We search 10 crystals that contain aluminium for a Young's modulus of 56 GPa, allowing 9 GPa either way. One candidate at a time, the Young's modulus is calculated with MACE-MPA-0 in MACE 0.3.16.

Earlier calculations provide the mean nearest-neighbour distance of every candidate, as listed here.

| candidate | mean nearest-neighbour distance (Å) |
|---|---|
| Al3As2P (Imm2) | 2.410 |
| AlGaIn2O6 (R3) | 1.977 |
| Y2Sc4AlInN8 (P-1) | 2.238 |
| AlGa4InSb6 (P3m1) | 2.695 |
| VCr2AlSe6 (R3) | 2.533 |
| Li2Al2Se3S (Pm) | 2.323 |
| Ta2Al3C4 (P6_3/mmc) | 2.043 |
| Al2NiAg (R3m) | 2.590 |
| Al2InBSb2As2 (Pmm2) | 2.406 |
| Al2Ni (antifluorite) | 2.456 |

Earlier results show that, for crystals that contain aluminium, the Young's modulus is mostly lower where the mean nearest-neighbour distance is larger. This is the rule we use to pick candidates.

Starting with Al3As2P, we find a Young's modulus of 102 GPa. The value lies above the target, so we turn to VCr2AlSe6, whose mean nearest-neighbour distance of 2.533 Å is larger. It comes out at 89 GPa. Too high. The next candidate should have a larger mean nearest-neighbour distance, so we pick Al2NiAg, with 2.590 Å, and get 93 GPa. With Al2NiAg we ended up further from the target, contrary to the rule of thumb. Clearly mean nearest-neighbour distance does not decide everything, and we continue. We are too high, which points to a crystal with a larger mean nearest-neighbour distance. With 2.695 Å, AlGa4InSb6 fits, and it gives 62 GPa. With that, this crystal meets the target of 56 GPa, and no further candidates need checking.